To find, among 13 films with (110) faces that contain oxygen, the one with an ionisation energy of 5.515 eV, within 0.200 eV, I calculated the candidates one by one using PBE in the unnamed code. For each candidate, the mean nearest-neighbour distance is known from earlier calculations. Here they are:

| candidate | crystal structure | film | mean nearest-neighbour distance (Å) |
|---|---|---|---|
| Na5La3Dy2O10(110) | – | 8 Å, Dy at the surface | 2.2535 |
| MgZnCd2S2O2(110) | Amm2 | 5.2 Å | 2.0884 |
| HfO2(110) | P4_2/mnm | 10.4 Å | 2.0310 |
| TiO2(110) | C2/m | 3.6 Å | 1.8199 |
| Na5La3Sm2O10(110) | – | 8 Å, Sm at the surface | 2.2760 |
| ZnO(110) | zinc blende | 8.2 Å | 1.9414 |
| NaLaO2(110) | I4_1/amd | 10.2 Å | 2.3010 |
| SiO2(110) | rutile | 15.0 Å | 1.7500 |
| MgZn2O3(110) | Cmc2_1 | 9.7 Å | 1.9349 |
| GeO2(110) | rutile | 12.7 Å | 1.8647 |
| Ba2YNbO6(110) | Fm-3m | 6.0 Å | 2.1200 |
| CaO(110) | rock salt | 3.4 Å | 2.1589 |
| TiTaO4(110) | I4_1md | 9.5 Å | 1.9359 |

Since earlier results for films with (110) faces that contain oxygen show that a larger mean nearest-neighbour distance mostly comes with a lower ionisation energy, I let this guide the choice.

I started with TiO2(110), whose ionisation energy came out at 7.507 eV.

This was too high, which called for a larger mean nearest-neighbour distance. I chose HfO2(110) at 2.0310 Å, and the result was 6.910 eV.

To bring the value down, the next candidate needed a larger mean nearest-neighbour distance, so I took Ba2YNbO6(110) (2.1200 Å), which gave 4.975 eV.

On a straight line through the previous two points the target falls at a mean nearest-neighbour distance of about 2.0952 Å. Taking the nearest candidate left, MgZnCd2S2O2(110) (2.0884 Å), gave 5.423 eV.

That makes this crystal the one being looked for, and the search stops here.